The task is to find, among 10 crystals that contain phosphorus, a crystal with an elastic constant C12 of 23.25 GPa, give or take 2.00 GPa. Calculations with PBEsol, carried out in the unnamed code, are made for one candidate after another.

Earlier calculations give the mean nearest-neighbour distance of each candidate, and these values are listed in the table below.

| candidate | structure | mean nearest-neighbour distance (Å) |
|---|---|---|
| Al4PN3 | P3m1 | 1.9484 |
| In2SbP | R3m | 2.6187 |
| GaIn2P3 | P3m1 | 2.4474 |
| GaInP2 | P3m1 | 2.4059 |
| IrP3 | Im-3 | 2.2696 |
| Cs2AuPBr6 | P4/mmm | 2.8079 |
| Ba2Ag2AsP | P-6m2 | 2.8624 |
| MgSnAsP | R3m | 2.5148 |
| BeAl2SiP4 | I-42m | 2.2443 |
| Al2CuPSe2 | I-4m2 | 2.3733 |

Since earlier results for crystals that contain phosphorus show that a larger mean nearest-neighbour distance mostly goes with a lower elastic constant C12, the mean nearest-neighbour distance of each candidate serves as a guide in choosing which one to try.

The search begins with MgSnAsP, which yields 43.59 GPa. Because the last value is too high, the next candidate should have a larger mean nearest-neighbour distance. Cs2AuPBr6, at 2.8079 Å, is chosen and yields 24.61 GPa. Because this result meets the target of 23.25 GPa within the tolerance, this crystal is the one the search was after.